Using MACE-MPA-0 in MACE, the maximum zone-centre phonon frequency without LO shift is calculated candidate by candidate until one of the 13 crystals of space group P4/mmm comes within 20 cm⁻¹ of 364 cm⁻¹. For each candidate, the table gives the mean atomic mass, which is known beforehand.

| candidate | mean atomic mass (u) |
|---|---|
| FeAuPd6 | 111.42 |
| TaVW2 | 149.89 |
| Ti6AlGaC2 | 40.79 |
| Ba2VSbO6 | 54.34 |
| CoPtSi4 | 61.06 |
| ScNbC2 | 40.47 |
| TiAlCo6 | 53.56 |
| Cd2AgH3O | 50.24 |
| TaMoCN | 75.73 |
| HfTiN2 | 63.59 |
| La2YTi3O9 | 43.62 |
| Al4NiCu | 38.36 |
| SrRuSO2 | 50.55 |

Within crystals of space group P4/mmm, earlier results point to a lower maximum zone-centre phonon frequency without LO shift for those with a higher mean atomic mass, in most cases. This serves as a guide in the search. Starting with Cd2AgH3O, the calculation gives 753 cm⁻¹. That is too high, so a crystal with a higher mean atomic mass comes next: FeAuPd6, with 111.42 u. It gives 204 cm⁻¹. With the result too low, TaMoCN follows, having a lower mean atomic mass of 75.73 u. It gives 376 cm⁻¹. The search ends here, since this crystal meets the target of 364 cm⁻¹.